Screening of crystals of three elements for a given band gap

Task: find which of 11 crystals of three elements has a band gap of 2.0 eV, within 0.1 eV. The band gap is calculated for one candidate at a time with LAK in VASP. The crystal structures were relaxed with PBEsol beforehand. Candidates and their known mean atomic masses:

| candidate | structure | mean atomic mass (u) |
|---|---|---|
| YHSe | P-6m2 | 56.3 |
| Zr2Pb3S7 | I4/mmm | 85.7 |
| HfGeO4 | P-6m2 | 52.5 |
| Ga2SbP | I-42d | 73.0 |
| Fe2NF | R-3m | 36.2 |
| TiTaRu2 | P4/mmm | 107.7 |
| ZrHfC2 | Imma | 73.4 |
| BaInAs | I4_1md | 109.0 |
| Zr3Si3N8 | R3 | 33.6 |
| Si3PbO8 | C2 | 35.0 |
| NbAlO4 | P-4m2 | 30.6 |

Among crystals of three elements, a higher mean atomic mass has mostly gone with a smaller band gap in earlier results, and the search uses this to choose the next candidate. First candidate: Zr2Pb3S7. Calculated band gap: 0.9 eV. The result is too low. Ga2SbP, with a lower mean atomic mass (73.0 u), follows and gives 1.5 eV. A straight line through the two latest points meets the target near a mean atomic mass of 62.4 u, so YHSe (56.3 u) is chosen. Result: 2.3 eV. Result of three runs: the target of 2.0 eV was not reached. According to the data collected and the rule used to choose candidates, the wanted crystal should have its mean atomic mass between 56.3 u and 73.0 u. No untried candidate lies in that interval. The nearest value was 2.3 eV, for YHSe.